Take BN (R3m). We change its biaxial strain in the (0001) plane until the mean nearest-neighbour distance is 1.449 Å, within 0.002 Å. The calculations are rev-vdW-DF2, done in Quantum ESPRESSO. Nothing between the listed points is computed. The available settings are -1, 0, +1 and +2 %.

The first run is at −1 %. It gives 1.436 Å. The value came out too low. What we know is that stretching a crystal usually moves its atoms apart. So 0 % is the sensible next step. It gives 1.450 Å. That is close enough to the target. The search took two runs.